Screening crystals of three elements for a target minimum direct gap

Candidates: 8 crystals of three elements. Target minimum direct gap 1.49 eV ± 0.07 eV. One calculation per candidate, vdW-DF-cx, SIESTA 5.4.2. Crystal structures were relaxed with rev-vdW-DF2 before these calculations. Listed below: candidates and mean atomic mass (known beforehand).

| candidate | structure | mean atomic mass (u) |
|---|---|---|
| Ge2TeSe | P2_1/m | 87.96 |
| Al3B5N8 | Pmm2 | 15.44 |
| Y2Ge2Te5 | P-3m1 | 106.79 |
| B8PN7 | Fmm2 | 13.47 |
| WMoTe4 | Cm | 131.70 |
| W2SeS3 | P2_1/m | 90.47 |
| B8SbN7 | Fmm2 | 19.14 |
| GeBi4Te7 | P-3m1 | 150.15 |

Among crystals of three elements, those with a higher mean atomic mass have mostly had a smaller minimum direct gap in earlier results, so the search uses mean atomic mass as a guide.

The first candidate, Y2Ge2Te5, gives 0.95 eV. To bring the result up, W2SeS3 is calculated next, with a lower mean atomic mass of 90.47 u. It gives 1.48 eV. This crystal fits. No further candidates checked.